Aim: among 13 films with (100) faces, find one with an ionisation energy of 4.13 eV, within 0.10 eV. Candidates are calculated one by one with RPBE in VASP 6.6.1. Structures: relaxed with PBE before these calculations. Known band gap per candidate, taken from previous calculations:

| candidate | crystal structure | film | band gap (eV) |
|---|---|---|---|
| Al2O3(100) | C2/m | 11.6 Å | 4.32 |
| Si3GeSn2(100) | Imm2 | 6.2 Å, H-capped | 0.95 |
| K2PdAs2(100) | Cmcm | 13.2 Å | 0.23 |
| HfO2(100) | P4_2/nmc | 7.2 Å | 3.74 |
| GaIn4As5(100) | Imm2 | 8.6 Å | 0.90 |
| LaCuSO(100) | P4/nmm | 4.0 Å | 1.38 |
| BaZnPF(100) | P4/nmm | 8.3 Å | 1.26 |
| AlIn2SbAs2(100) | Imm2 | 4.4 Å | 1.35 |
| SiGeO4(100) | C2 | 4.2 Å | 4.19 |
| Si2GeC(100) | Pmn2_1 | 8.6 Å | 0.40 |
| AlGa2As3(100) | Imm2 | 10.2 Å | 0.90 |
| Si5Ge(100) | I-4m2 | 7.8 Å, H-capped | 1.27 |
| CuBiSeO(100) | P4/nmm | 7.9 Å | 0.53 |

For films with (100) faces, band gap and ionisation energy have mostly risen together in earlier results: a larger band gap, a higher ionisation energy. Candidates are picked accordingly.

1. Starting with GaIn4As5(100), the ionisation energy comes out as 4.84 eV.
2. The result is too high. The next candidate is K2PdAs2(100), with a smaller band gap of 0.23 eV. It gives 2.46 eV.
3. The last two results, joined by a straight line, place the target near a band gap of 0.70 eV. Of the remaining candidates, CuBiSeO(100) (0.53 eV) is closest. Result 4.13 eV.

This crystal is the one sought. Search complete.